The biaxial strain in the (110) plane at which BaZrO3 (cubic perovskite) reaches a target minimum direct gap

Calculations with TASK in GPAW were used to find the biaxial strain in the (110) plane at which BaZrO3 (cubic perovskite) has a minimum direct gap of 4.336 eV, within 0.020 eV. The crystal structures had been relaxed beforehand with a different method, PBE. The calculations are limited to 0, +0.8, +1.6 and +2.4 %.

The initial run at 0 % resulted in 4.582 eV.

The search began at an extreme setting. That run gave a value above the target. All remaining candidates therefore lie on one side. The next run, at +1.6 %, gives 4.383 eV.

Since the last step moved toward the target without reaching it, we went on to +2.4 %. This gave 4.278 eV.

No available setting meets the tolerance. The results for +1.6 % and +2.4 %, two adjacent settings, lie on either side of 4.336 eV. The better of these is +1.6 %, giving 4.383 eV. Interpolating linearly between them, the target would be reached at about +1.96 %.